Calculations with r2SCAN in VASP 6.6.1 were run to find the strain along [0001] under uniaxial stress that brings the density of FeBO3 (R-3c) to 4.223 g/cm³, within 0.005 g/cm³. For this search, the permitted settings are -2, -1, 0, +1 and +2 % and no others.

With the first setting, 0 %, the value is 4.269 g/cm³.

So far the value is too high. Since stretching a crystal usually lowers its density, the next setting lies on the side that corrects this, and +2 % gives 4.220 g/cm³.

This lies within the tolerance, and the search ends here.

For exactly 4.223 g/cm³, interpolation between the runs suggests a setting of about +1.88 %.